To identify which of 11 crystals that contain lead reaches a band gap of 0.733 eV, within 0.060 eV, the candidates are calculated in turn with WC in SIESTA 5.4.2. Prior to these calculations, the structures had been relaxed with PBEsol.

Known values of the mean atomic mass are given for all candidates in the following table.

| candidate | structure | mean atomic mass (u) |
|---|---|---|
| ZrSnPb2O6 | I4mm | 72.03 |
| Ti2SnPbO6 | P4/mmm | 51.76 |
| VPb2 | P6_222 | 155.11 |
| MnPb2TeSe2 | P3m1 | 125.81 |
| CdPb5S6 | C2/m | 111.73 |
| Pb2SeS | R-3m | 131.36 |
| Ba4ZrHfPb2O12 | I4/mmm | 71.27 |
| ZrPb3O5 | I4/mcm | 88.09 |
| CdPb5Te6 | C2/m | 159.50 |
| CdPb5Se6 | C2/m | 135.19 |
| FePb2TeSe2 | P3m1 | 125.96 |

Earlier results for crystals that contain lead indicate that a higher mean atomic mass mostly comes with a smaller band gap, and the candidates are chosen with this in mind.

A band gap of 0.273 eV is obtained for the first candidate, CdPb5Te6. The value lies below the target. The next candidate, CdPb5Se6, has a lower mean atomic mass (135.19 u) and yields 0.698 eV. The crystal sought is thus found after two runs.